Band gap of BN (P-6m2) as a function of biaxial strain in the (0001) plane

For BN (P-6m2), the aim is a band gap of 4.286 eV within 0.009 eV, reached by varying the biaxial strain in the (0001) plane. The runs use LDA in CP2K. Before these calculations, the structures had been relaxed using rev-vdW-DF2. Runs can be carried out at -1.6, -0.8, 0, +0.8 and +1.6 %, and at no other setting.

Starting at 0 %, the calculation returns 4.196 eV. As the value falls short of the target and the direction of change is not yet known, a further run at -0.8 % is made. It yields 4.238 eV. Following a straight line through the two latest results leads to about -1.71 %. The nearest setting, -1.6 %, produces 4.280 eV. The setting -1.6 % satisfies the target, giving 4.280 eV. In total, three runs were made.